We look for the biaxial strain in its plane at which ZnPbSe2 (single layer) has a minimum direct gap of 1.38 eV (to within 0.04 eV), using PBE in VASP 6.6.1. Runs can be performed at 0, +1.5, +3 and +4.5 %, but not at any intermediate setting.

At +3 %, the first result is 0.81 eV.

The value is below the target. A second run at 0 % is needed to find the direction, and gives 1.37 eV. This is within the tolerance, so the search ends here after two runs.